Which strain along [110] under uniaxial stress gives NiSi2 (fluorite) a mean nearest-neighbour distance of 2.3572 Å? The tolerance is 0.0008 Å. Runs with MACE-MPA-0 in MACE 0.3.16 settle this. Runs are available only at the following settings: -2.25, -1.5, -0.75 and 0 %.

Run one is at 0 %. It gives 2.3586 Å.

The value so far is too high. It is known that stretching a crystal usually moves its atoms apart. The next setting is chosen on the side this points to. That setting is −0.75 %. It gives 2.3547 Å. No available setting meets the target of 2.3572 Å. The two neighbouring settings −0.75 % and 0 % bracket it. Both results fall outside the tolerance. The nearest is 0 %, which gives 2.3586 Å. Linear interpolation puts the target near −0.27 %.